At which thickness of a film with (110) faces does the band gap of HgTe (zinc blende) reach 1.92 eV, within 0.05 eV? Calculations with HSEsol in VASP 6.6.1 answer the question. All structures used here had previously been relaxed with PBE. Calculations are available only at 4.7, 7.1, 9.4 and 11.8 Å.

The first run, at 9.4 Å, gives 1.14 eV. The result lies below the target. Since one run cannot show the direction, a second one is made at 11.8 Å. It yields 0.85 eV. Since the value moved away from the target, a run on the other side is made at 4.7 Å. It yields 1.90 eV. That is close enough to the target of 1.92 eV, and the search stops here.